The question is which pressure gives LuNbO4 (P-4m2) a minimum direct gap of 2.82 eV, within 0.01 eV. It was answered by calculations with LAK in VASP 6.6.1. The geometries used here come from an earlier relaxation with PBEsol, not with the method that produced the tabulated values. Calculations are available only at the following settings: 0, 5, 10 and 20 GPa.

A first calculation at 0 GPa yields 2.69 eV. The first run sat at one end of the available settings and its value came out too low. That leaves only the settings on one side, so the next run uses 5 GPa, which gives 2.74 eV. A straight-line estimate through the last two runs lands at about 13.0 GPa. Since 10 GPa is the nearest available setting, that was run next, giving 2.77 eV. A straight line through the last two runs reaches the target at about 18.3 GPa. The nearest available setting is 20 GPa, which gives 2.83 eV. That meets the target within the tolerance, which ends the search after four runs.